Y2C (R-3m): vary biaxial strain in the (0001) plane until the c-axis Drude plasma energy is 1.429 eV (tolerance 0.020 eV). Calculated with PBEsol using the unnamed code. Runs are available only at 0, +1.5, +3 and +4.5 %.

Initial setting 0 %, result 1.761 eV.

Result of the first run is above the target. That run already sat at the limit of the range, so the search can only move one way. +1.5 % gives 1.627 eV.

Still short of the target. Further on at +3 % gives 1.509 eV.

From a linear fit to the last two runs, target near +4.0 %. Closest setting +4.5 % gives 1.442 eV.

That meets the tolerance. No further runs needed.